## Finding the biaxial strain in the (100) plane that gives RuAs2 (Pnnm) a chosen isotopically pure lattice thermal conductivity at 300 K

The task: find the biaxial strain in the (100) plane at which RuAs2 (Pnnm) has an isotopically pure lattice thermal conductivity at 300 K of 41.41 W/(m K), give or take 0.20 W/(m K). Calculations with PBEsol, run in VASP, will answer it. Keep in mind that runs can only be done at the following settings: -2.25, -1.5, -0.75 and 0 %.

To begin, a run at 0 % yields 37.98 W/(m K). At this point the search has one direction open: the first run used an end setting and its value was too low. So -0.75 % is next, and it gives 39.55 W/(m K). Next, we draw a straight line through the last two points. It meets the target near -1.64 %, so we run at -1.5 %, the closest setting, and get 40.76 W/(m K). A straight line through the last two runs reaches the target at about -1.90 %. The nearest available setting is -2.25 %, which gives 41.44 W/(m K). Since this lies within the tolerance, no further runs are needed.

To keep track of what we did, the next table gathers each run in the order it was made.

| strain (%) | lattice thermal conductivity at 300 K, single isotopes (W/(m K)) |
|---|---|
| 0 | 37.98 |
| -0.75 | 39.55 |
| -1.5 | 40.76 |
| -2.25 | 41.44 |